**Setting the Young's modulus of TiB2 (P6/mmm) by share of Ti replaced by Ta**

This section determines the share of Ti replaced by Ta at which TiB2 (P6/mmm) has a Young's modulus of 587 GPa, within 4 GPa, using PBEsol in Quantum ESPRESSO. For this search, the permitted settings are 0, 33.3, 66.7 and 100 % and no others.

A first run at 33.3 % results in 600 GPa. One run leaves the direction open, and the value is too high. The second run, at 100 %, gives 523 GPa. With the target bracketed by 33.3 % and 100 %, the run at 66.7 % follows, giving 584 GPa. With this, the search is complete after three runs. An interpolation between the runs places exactly 587 GPa at about 60.4 %.

All runs described above are listed below in the order in which they were made.

| share replaced (%) | Young's modulus (GPa) |
|---|---|
| 33.3 | 600 |
| 100 | 523 |
| 66.7 | 584 |